Goal: a density of states near the Fermi level of 1.03 states/eV per atom, to within 0.04 states/eV per atom. The candidates are 13 films that contain niobium. PBEsol calculations in GPAW are run for one at a time.

Earlier calculations give the mean nearest-neighbour distance of each candidate. The table lists them.

```
candidate	crystal structure	film	mean nearest-neighbour distance (Å)
TiNb(100)	Cmmm	4.8 Å	2.71
TaNbP2(010)	Pmm2	14.9 Å	2.48
Ti11Nb2(0001)	–	12 Å, Nb at the surface	2.62
Ta2NbSi2Ge4(001)	C222	6.7 Å	2.63
Nb9Zn2Sn(111)	–	7 Å, Zn at the surface	2.83
TaNb(100)	Cmmm	4.9 Å	2.72
Nb2GeS(010)	Imm2	6.9 Å	2.51
NbSi2(0001)	P6_222	8.8 Å	2.56
TiNbSi2Ge2(100)	C2	6.4 Å	2.57
Hf2NbN3(001)	Immm	14.2 Å	2.19
Ta2NbSi6(001)	C222	6.6 Å	2.60
NbWSi4(100)	C2/m	16.0 Å	2.58
NbW(110)	Cmme	9.2 Å	2.63
```

The choice is guided by earlier results. In films that contain niobium, a larger mean nearest-neighbour distance mostly comes with a higher density of states near the Fermi level.

1. Candidate one is Ta2NbSi6(001). Its calculated density of states near the Fermi level is 0.85 states/eV per atom.
2. Too low. We move to a larger mean nearest-neighbour distance and pick TiNb(100) (2.71 Å). The result is 1.49 states/eV per atom.
3. That is too high. So a crystal with a smaller mean nearest-neighbour distance comes next: Ti11Nb2(0001), whose mean nearest-neighbour distance is 2.62 Å. It gives 1.03 states/eV per atom.

It meets the tolerance. This crystal is the answer, found after three runs.